Screening of crystals of space group P2/m by maximum zone-centre phonon frequency without LO shift

Candidates: 12 crystals of space group P2/m. Wanted: a maximum zone-centre phonon frequency without LO shift of 334 cm⁻¹, tolerance 6 cm⁻¹. The maximum zone-centre phonon frequency without LO shift is computed candidate by candidate with PET-OMat-S+D3(BJ) in UPET. The table lists the mean atomic mass of all candidates, known beforehand.

| candidate | mean atomic mass (u) |
|---|---|
| Sb4Te3Se3 | 110.68 |
| NaLaMg4As4 | 55.88 |
| MgZnCl4 | 38.58 |
| Sc7InN8 | 33.85 |
| ZrHf2TiS8 | 62.71 |
| TaSbBr8 | 94.19 |
| ScAgCl4 | 49.10 |
| ScAgBr4 | 78.74 |
| MgGaSe2I | 75.77 |
| Lu2PBrCl2 | 88.62 |
| ScAgI4 | 110.07 |
| LiInBi8Te14 | 149.17 |

Known trend for crystals of space group P2/m: as mean atomic mass rises, maximum zone-centre phonon frequency without LO shift mostly falls. The choice of candidates follows this.

ScAgBr4 is calculated first. It gives 262 cm⁻¹. That is too low. Next comes a crystal with a lower mean atomic mass: NaLaMg4As4, at 55.88 u. It gives 307 cm⁻¹. Drawing a straight line through the last two results gives a mean atomic mass of about 42.16 u. MgZnCl4, at 38.58 u, is the nearest candidate left. Its result is 331 cm⁻¹. This is the crystal the search was for. The search ends.